Share of Al replaced by In as a control on the bulk modulus of AlF3 (ReO3 type)

We search for the share of Al replaced by In that brings the bulk modulus of AlF3 (ReO3 type) to 104.3 GPa within 2.0 GPa, using PBEsol in VASP 6.6.1. Runs are available at 0, 33.3, 66.7 and 100 % and at no other setting.

The first run, at 33.3 %, gives 115.0 GPa.

The result is too high. One point does not fix the direction, so we test 0 %, which yields 131.9 GPa.

The linear estimate from the last two runs points to about 54 %, so we run at 66.7 %, the closest available setting. It yields 102.9 GPa.

This is within the tolerance, so the search ends.